Task: find the pressure at which the minimum direct gap of TiSiO4 (F-43m) reaches 6.50 eV within 0.02 eV, using HSE06 calculations in Quantum ESPRESSO. Each structure was first relaxed with PBEsol. The search is restricted to the settings 0, 1.5, 3 and 6 GPa.

The run at 0 GPa comes out at 6.15 eV. Since the first run, at an end setting, already gave a value that is too low, only one side is left. Next: 1.5 GPa, giving 6.24 eV. Drawing a straight line through the last two results gives roughly 5.8 GPa. The closest setting, 6 GPa, yields 6.49 eV. This lies within the tolerance. Done after three runs.